At which biaxial strain in the (001) plane does the minimum direct gap of Ge4Te3Se (Pmc2_1) reach 0.729 eV, within 0.010 eV? We answer this with HSE03 calculations in VASP. Before the calculations, each structure was relaxed using r2SCAN+rVV10. The calculations can be set up for the following settings and no others: -1.5, 0, +1.5 and +3 %.

Starting at 0 % gives 0.703 eV. Too low, but a single point does not tell the direction. The second run, at +1.5 %, gives 0.758 eV. No available setting meets the target of 0.729 eV. It lies between the results for the neighbouring settings 0 % and +1.5 %, but both miss the tolerance. The best of the two is 0 %, which gives 0.703 eV. Linear interpolation places the target near +0.7 %.